Matching a target band gap in GaIn3S6 (R3) by varying the biaxial strain in the (0001) plane

This search looks for the biaxial strain in the (0001) plane that brings the band gap of GaIn3S6 (R3) to 0.738 eV, with a tolerance of 0.020 eV, using r2SCAN calculations run in GPAW. We were able to run the calculations at -3, -1.5, 0, +1.5 and +3 %, and at no other settings.

We begin at 0 %, which yields 0.898 eV. This is too high, and a single run does not show which way to go. A second run at +3 % gives 0.555 eV. From a straight line through the latest two values, the target falls at roughly +1.4 %. Running the nearest setting, +1.5 %, gives 0.747 eV. This is within the tolerance, and the search ends with three runs in total.